Selecting from crystals of space group C2/m by band gap

This search goes through 12 crystals of space group C2/m to find a band gap of 6.56 eV, within 0.20 eV. One candidate is calculated at a time, using HSE06+D3(BJ) in the unnamed plane-wave code. The crystal structures were relaxed beforehand with PBEsol. For each candidate, the mean atomic mass is already available:

| candidate | mean atomic mass (u) |
|---|---|
| Al2O3 | 20 |
| KNbO3 | 36 |
| Sr2MgB2S6 | 38 |
| Ga3InN4 | 48 |
| Sr2MgB2O6 | 29 |
| Ga2O3 | 37 |
| Sc3InN4 | 38 |
| Lu3InN4 | 87 |
| Sc4InN5 | 36 |
| Sr2MgB2Se6 | 63 |
| Al3InN4 | 31 |
| Y3InN4 | 55 |

For crystals of space group C2/m, earlier results show that the band gap is mostly smaller where the mean atomic mass is higher. This helps in choosing which candidate to try.

The search starts with KNbO3, which gives 5.01 eV.

Since the value is too low, Al2O3 is chosen next for its lower mean atomic mass, 20 u. It gives 6.48 eV.

The result meets the target value 6.56 eV. This crystal is the one sought, found after two runs.